The question to be answered is at which biaxial strain in the (0001) plane the mean nearest-neighbour distance of NbMoCN (P3m1) reaches 2.2003 Å, within 0.0020 Å. It is answered by calculations with PBE in SIESTA 5.4.2. The settings at which a calculation may be performed are restricted to -2.4, -1.2, 0, +1.2 and +2.4 %.

The search is begun at 0 %, where 2.2111 Å is found. It is known that stretching a crystal usually moves its atoms apart. With the current value too high, the setting is therefore moved to −2.4 %, and 2.1905 Å is obtained. A straight-line estimate from the last two runs gives approximately −1.3 %. The nearest possible setting, −1.2 %, is taken, and a value of 2.2007 Å results. This is within the tolerance, and the search is ended.